Searching crystals that contain bismuth for a target transverse speed of sound

This search covers 16 crystals that contain bismuth. The goal is a transverse speed of sound of 2.95 km/s within 0.05 km/s, and candidates are calculated one after another using PBEsol in the unnamed code. Previous calculations provide the volume per atom for every candidate:

```
candidate            volume per atom (Å³)
Ba3Na3BiP2 (P-6)                   30.282
LiBiO3 (R-3c)                      11.946
CaCuBi (Pnma)                      23.031
BiSb7 (R3m)                        30.701
ScGeBiTe4 (Cmme)                   30.571
NaBiO3 (C2/m)                      15.223
Al2In2BiP3 (Amm2)                  25.381
Mg2Bi3SbO12 (Cmm2)                 12.448
Ba2TaBiO6 (C2/m)                   15.517
KBiO2 (R-3m)                       17.187
Ga4CdBi4S (R3m)                    30.347
AlGa3Bi2As2 (Cm)                   26.920
Nb6BiSb (Pm-3)                     18.332
AgBiPCl (Pmn2_1)                   23.206
BaBiAsO6 (P312)                    15.400
AlGa2Cd3Bi3Te3 (Cm)                32.917
```

Earlier results for crystals that contain bismuth show that those with a larger volume per atom mostly have a lower transverse speed of sound. We use this to guide the choice of the next candidate.

We start with BaBiAsO6. It gives 2.49 km/s.

To bring the value up toward the target, we try a smaller volume per atom. LiBiO3, at 11.946 Å³, gives 2.98 km/s.

This crystal falls within the tolerance of the target, so the search ends with it.